### The shear modulus of crystals that contain oxygen: finding a match to a target

With PBEsol in VASP 6.6.1, the shear modulus of 10 crystals that contain oxygen is calculated in turn to find one within 3.00 GPa of 13.54 GPa. Known values of formation energy from earlier calculations:

\begin{tabular}{lrr}
\hline
candidate & structure & formation energy (eV/atom) \\
\hline
RbKCu2O4 & Amm2 & -1.050 \\
Ba4SO3 & Pm-3m & -2.325 \\
Ce2TiO6 & P-3m1 & -3.279 \\
ScTaO4 & Cmmm & -3.237 \\
Ba2BiSbCl2O4 & Amm2 & -2.156 \\
Rb2NaAuO & P4/mmm & -0.679 \\
Mg4ZnCdO6 & P2/m & -2.251 \\
KNbO2 & P6\_3/mmc & -2.237 \\
ScBO3 & R-3c & -3.110 \\
La2O3 & R-3 & -3.421 \\
\hline
\end{tabular}

Among crystals that contain oxygen, a higher formation energy mostly goes with lower values of shear modulus, according to earlier results. The search uses this.

1. The first result, for La2O3, is 45.94 GPa.
2. This is more than the target, which points toward a higher formation energy. Ba4SO3, with −2.325 eV/atom, gives 33.61 GPa.
3. This is above the target. A candidate with a higher formation energy should help, and Ba2BiSbCl2O4 has one, at −2.156 eV/atom. Its result is 22.41 GPa.
4. The value is too high, so RbKCu2O4 is tried next for its higher formation energy of −1.050 eV/atom. It gives 15.89 GPa.

This is the crystal that was looked for, and the search ends.